r2SCAN calculations in VASP are used to find the strain along [11-20] under uniaxial stress that gives Li5In4 (P-3m1) a volume per atom of 19.460 Å³. A result within 0.010 Å³ counts as a match. The choice of setting is limited to 0, +0.8, +1.6 and +2.4 %.

The first calculation is done at 0 %. It gives 19.160 Å³. So far the result is too low. Since stretching a crystal usually gives it more volume, the search moves to +0.8 %. The value there is 19.259 Å³. A straight line through the last two runs reaches the target at about +2.42 %. The nearest available setting is +2.4 %. It gives 19.457 Å³. That is within the allowed distance from 19.460 Å³. The search is complete.